Using vdW-DF-C09 in SIESTA 5.4.2, we looked for the strain along [1-100] under uniaxial stress at which the band gap of GaSe (P-6m2) comes to 1.295 eV, allowing a deviation of 0.020 eV. The crystal structures had been relaxed beforehand with HSE06+D3. Calculations are available only at -3.6, -2.4, -1.2 and 0 %, so the answer is limited to these settings.

The first run, at 0 %, gives 0.969 eV. With the first run at an extreme setting giving too low a value, there was only one way to go, and -2.4 % was run next, giving 1.197 eV. By a linear estimate from the last two results the target lies near -3.4 %, so the next run was at -3.6 %, the closest available, giving 1.291 eV. The target, 1.295 eV, is thus reached within the tolerance after three runs, and the search ends.